Here we're looking for the strain along [010] under uniaxial stress that gives AlIn3P4 (Amm2) a uniaxial stress of -0.904 GPa, within 0.200 GPa. The calculations are done with PET-MAD-S 1.6 in UPET. Keep in mind that the choices are -2, -1, +1 and +2 %. We can't do a run at any other setting.

We start at +1 % and get 0.878 GPa.

So far the result is too high. The physics helps here: more stretching needs more tensile stress. Following that, we pick -1 %, which comes out at -0.931 GPa.

This is close enough to -0.904 GPa, within the tolerance, so the search is done after two runs.